Among 11 crystals that contain germanium, we looked for one with a density of 13.67 g/cm³, within 0.30 g/cm³. The density was calculated with PBEsol in GPAW 26.7.0, candidate by candidate.

Each candidate came with a known mean atomic mass, shown below.

```
candidate          mean atomic mass (u)
SiGe5N8 (F-43m)                   35.95
Si3Ge5SnPb (P1)                   77.33
NiRuGe (P6_3/mmc)                 77.46
ZrVSiGe (Pmm2)                    60.72
Fe3Ge (P6_3/mmc)                  60.04
Pt2SiGe (P4mm)                   122.72
HfGeSO2 (P4/mmm)                  63.04
GeCN2O (Cc)                       25.73
Si3GeO8 (P3)                      23.74
RbGeI3 (R3m)                     107.76
NiPt2RuGe4 (Pm)                  105.06
```

For crystals that contain germanium, earlier data linked mean atomic mass and density. A higher mean atomic mass mostly came with a higher density. That guided which candidate we tried.

The search began with Si3Ge5SnPb, which gave 5.28 g/cm³. Too low. The next candidate needed a higher mean atomic mass. Pt2SiGe had 122.72 u and gave 13.52 g/cm³. That was within the tolerance, so this crystal was the one sought. No more crystals were tried.